For ZnS (wurtzite) we set out to find the share of Zn replaced by Hg at which its mean nearest-neighbour distance reaches 2.325 Å, within 0.010 Å, by calculation with PBEsol in VASP. The calculations could only be carried out at 0, 25, 50, 75 and 100 %, so the answer has to be read from these settings.

We began at 25 % and obtained 2.350 Å. Since the value was above the target and one run alone gave no indication of direction, we tried 0 % next and obtained 2.320 Å. The result matches the target of 2.325 Å within the tolerance, and with two runs made the search was finished.